### The pressure needed for a given elastic constant C11 of Mo (bcc)

Calculations with PET-OMAD-S in UPET are used to find at which pressure the elastic constant C11 of Mo (bcc) equals 452 GPa, within 2 GPa. Calculations are available only at 0, 2.5, 5 and 7.5 GPa.

The calculation at 0 GPa, the first in the series, gives 425 GPa.

At the first setting, which lies at the edge of the range, the value was too low. The search continues on the only side left, with 2.5 GPa, and the result is 438 GPa.

On a straight line through the last two runs, the target falls at roughly 5.2 GPa. The next run is therefore at 5 GPa, which gives 451 GPa.

The target is reached within the tolerance, and the search finishes here.